### The pressure needed for a given density of AlAu2 (I4/mmm)

The aim is a density of 15.3 g/cm³ for AlAu2 (I4/mmm), within 0.1 g/cm³, by changing the pressure. Each setting was calculated with PBEsol, using SIESTA. Since the calculations can only be done at 0, 4, 8, 12 and 16 GPa, the question really comes down to which of these settings gets closest.

The first run, at 0 GPa, gives 14.3 g/cm³. The current result is too low, and pressure raises the density. Putting those two together, the next setting to try was 8 GPa. It gave 15.0 g/cm³. A linear estimate from the last two runs suggests 11.4 GPa. I ran the nearest available setting, 12 GPa, and got 15.3 g/cm³. That is within the tolerance, so the search stops here.